### The band gap across crystals of space group Pmn2_1 and a match to the target

I went looking among 11 crystals of space group Pmn2_1 for one with a band gap of 6.036 eV (tolerance 0.200 eV), running GPAW 26.7.0 with LDA on one candidate after another. The crystal structures I started from were relaxed with PBEsol.

For guidance I used the known mean atomic mass of each candidate, given in this table.

\begin{tabular}{lr}
\hline
candidate & mean atomic mass (u) \\
\hline
AlHO2 & 15.0 \\
AgAsF4 & 43.1 \\
Zr2SiGe & 70.8 \\
Li3VO4 & 17.0 \\
AgSbF4 & 50.9 \\
AgBiF4 & 65.5 \\
FeBiCl & 100.1 \\
TiSiSnC & 51.7 \\
TiPdSi2 & 52.6 \\
GaAlAs2 & 61.6 \\
Co2W2BP & 87.9 \\
\hline
\end{tabular}

Earlier results for crystals of space group Pmn2_1 show that those with a higher mean atomic mass mostly have a smaller band gap, so I used that to guide my choice.

The first crystal I calculated was Zr2SiGe, which gave 0.000 eV. As the last result was too low, the search moved to a lower mean atomic mass and took AlHO2 (15.0 u), giving 5.980 eV. That makes this the crystal I was after, matching 6.036 eV closely enough.